Search among crystals of space group F-43m that contain oxygen for a set band gap

There are 12 crystals of space group F-43m that contain oxygen. We need one with a band gap of 4.86 eV within 0.08 eV. Each candidate is run separately with HSE06 in VASP 6.6.1. Geometry relaxation was done with a different method, PBEsol, before these calculations. The search starts from the known mean atomic mass of each crystal, listed here.

| candidate | mean atomic mass (u) |
|---|---|
| MgGa4CdO8 | 38.83 |
| SnSiO4 | 35.13 |
| CsCaHfNbO6 | 54.04 |
| BaSrZrTiO6 | 46.00 |
| BaMgZrTiO6 | 39.67 |
| LaTiAlGeO6 | 38.24 |
| SrZrTiSnO6 | 44.14 |
| CaSO4 | 22.69 |
| BaNaCeAsO6 | 47.14 |
| MgIn4CdO8 | 51.71 |
| BaSrHfTiO6 | 54.73 |
| SrHfTiSnO6 | 52.87 |

Earlier results for crystals of space group F-43m that contain oxygen show that a higher mean atomic mass mostly goes with a smaller band gap. This guides the choice.

Start: BaNaCeAsO6, with a band gap of 3.67 eV. Too low. Next is a crystal with a lower mean atomic mass: SnSiO4, at 35.13 u. It gives 4.87 eV. This is the crystal that was looked for. The search ends after two runs.